Among 14 crystals that contain zinc, we look for a maximum zone-centre phonon frequency without LO shift of 291.4 cm⁻¹, within 10.0 cm⁻¹. Calculations with PBE in VASP handle one candidate at a time. We already know the mean atomic mass of all candidates. Here it is:

```
candidate	structure	mean atomic mass (u)
ZnCdO2	R3m	52.4
MgZn2HgSe4	Pmm2	83.9
Mg5ZnSe6	R3	55.1
Mg3ZnO4	Cmmm	25.3
La2ZnP2Te	P-6m2	88.8
MgZnPI	P3m1	61.9
Mg2ZnTe2S	P3m1	66.9
ZnBeS2	I-42d	34.6
Zn2AlNi3	P4/mmm	55.6
ZnNiSn2	P-3m1	90.4
Mg2ZnO3	P-6m2	27.0
Zn2CoAu	P4/mmm	96.7
Li2ZnCdP2	P-4m2	42.3
LaZn	CsCl type	102.1
```

In earlier results for crystals that contain zinc, those with a higher mean atomic mass mostly had a lower maximum zone-centre phonon frequency without LO shift. This rule shapes which candidate comes next.

1. The first candidate is Mg2ZnTe2S. Its maximum zone-centre phonon frequency without LO shift comes out at 355.4 cm⁻¹.
2. This is above the target. A candidate with a higher mean atomic mass should help, and MgZn2HgSe4 has one, at 83.9 u. Its result is 292.7 cm⁻¹.

This crystal is the one the search was looking for.